## Target band gap for SiO2 (P3_221): search over thickness of a film with (0001) faces

Goal: a band gap of 3.42 eV for SiO2 (P3_221), within 0.01 eV, by varying the thickness of a film with (0001) faces. All runs use PBE in VASP. Each run must use one of the following settings: 5.5, 7.4, 9.2 and 11 Å.

The first run, at 11 Å, gives 3.64 eV. The first run used an end of the available range and gave a value above the target. Only settings on one side remain, so 7.4 Å is run next. It gives 3.51 eV. Since the last step fell short, the next run goes on to 5.5 Å and gives 3.42 eV. With this result inside the tolerance, the search for 3.42 eV is complete.